This section searches for the pressure that brings the volume per atom of LaNbSe4 (P-4m2) to 25.0 Å³, to within 0.1 Å³, using PBEsol calculations in SIESTA. Only the settings 0, 1.5, 3 and 4.5 GPa are available for runs.

Starting at 0 GPa, the calculation gives 25.5 Å³.

Here the value is too high, and pressure lowers the volume per atom. This points to 1.5 GPa as the next setting, which yields 25.0 Å³. This is close enough to the target to fall within the tolerance, and the search finishes with two runs.